Matching a required formation energy across crystals of space group P4/mmm

Among 16 crystals of space group P4/mmm, the crystal with a formation energy of -0.42 eV/atom, within 0.05 eV/atom, was searched for by calculating candidates individually with LDA in GPAW.

Prior calculations have established the mean nearest-neighbour distance of all the candidates, and we summarise them as follows.

| candidate | mean nearest-neighbour distance (Å) |
|---|---|
| NbMo2 | 2.72 |
| Hg2Ir | 2.72 |
| AuPt | 2.79 |
| Cu2RuMo | 2.53 |
| TaAlCo6 | 2.45 |
| SrWSeO2 | 2.26 |
| Ti2TaAg3 | 2.75 |
| Al4CoPt | 2.46 |
| FeNi | 2.43 |
| Al3Cu2Ir | 2.54 |
| TaNbRu6 | 2.70 |
| TaMoCN | 2.14 |
| TiVCN | 2.05 |
| LaPd2Pb | 3.01 |
| Y6GaPbB2 | 2.64 |
| HfTaB2 | 2.32 |

For crystals of space group P4/mmm, previous calculations indicate that those with a larger mean nearest-neighbour distance mostly also have a higher formation energy, and the next candidate was chosen on this basis.

The first candidate, Ti2TaAg3, gave a formation energy of 0.10 eV/atom.

With the result above the target, the search moved to Al3Cu2Ir, whose mean nearest-neighbour distance is smaller at 2.54 Å, and obtained -0.44 eV/atom.

As the value lies within the tolerance, this is the crystal sought, found after two runs.